The aim of this search is to find which of 12 films with (11-20) faces has an electron affinity of 4.6 eV, within 0.1 eV. The electron affinity is calculated with PBE in SIESTA for one candidate at a time.

The following table collects the band gap of every candidate, taken from earlier calculations.

```
candidate        crystal structure                    film  band gap (eV)
AlGaSbAs(11-20)               P3m1                   8.5 Å          1.178
GaP(11-20)                wurtzite                   7.8 Å          1.783
NiAs2O6(11-20)               P-31m                   9.7 Å          0.796
LaLu2YO6(11-20)                  –   8 Å, Y at the surface          2.821
AlB2P3(11-20)                 P3m1                   8.5 Å          0.470
Al2AsP(11-20)                  R3m                  17.9 Å          1.015
YScO3(11-20)                  P3m1                   7.1 Å          3.232
ZnSiN2(11-20)                  R3m                   4.6 Å          1.028
Pb2SeS(11-20)                 R-3m                   4.3 Å          1.720
LaH2F(11-20)                P6/mmm                   4.1 Å          3.263
InCuSeS(11-20)                 R3m                   8.0 Å          0.464
Y2ScGaN4(11-20)                  –  8 Å, Ga at the surface          1.332
```

Earlier results for films with (11-20) faces indicate that a larger band gap mostly goes together with a smaller electron affinity. The choice of candidates was based on this.

For Pb2SeS(11-20), the first candidate, the electron affinity is 2.9 eV.

With the result too low, AlB2P3(11-20) is chosen next for its smaller band gap of 0.470 eV. It gives 4.5 eV.

Since this lies within the tolerance, the crystal in question is the one sought, and the search stops after two runs.